The target is a mean nearest-neighbour distance of 3.0854 Å for Cs2Pb2IBr2Cl3 (Pmm2), with a tolerance of 0.0020 Å. The setting varied is the biaxial strain in the (001) plane. Each run uses PBEsol in the unnamed plane-wave code. Calculations are available only at -1, 0, +1 and +2 %.

The search starts at 0 %. The result is 3.0603 Å.
A result that is too low calls for a change of setting. The change is chosen because stretching a crystal usually moves its atoms apart. +1 % is taken next. It yields 3.0745 Å.
The straight line through the last two points gives +1.8 %. The nearest possible setting is +2 %. There the value is 3.0855 Å.
This value is close enough to the target. The search is complete.